### Band gap of KNO3 (R3m) as a function of pressure

We search for the pressure that brings the band gap of KNO3 (R3m) to 5.263 eV. The tolerance is 0.020 eV. All runs use GLLB-SC in GPAW. Structure relaxation was done separately, with PBEsol. The runs are limited to 0, 4, 8 and 16 GPa.

We start at 0 GPa. The result is 5.575 eV. The first run at an extreme setting gave a value that was too high. This leaves settings on one side only. We therefore try 8 GPa. The result is 5.309 eV. The direction was right, the step too short. So we continue to 16 GPa. The result is 5.194 eV. Neither 8 GPa nor 16 GPa gives a result within the tolerance. Their results lie on either side of 5.263 eV. Of the two, 8 GPa comes closer, with 5.309 eV. A straight line through both results meets the target at about 11.2 GPa.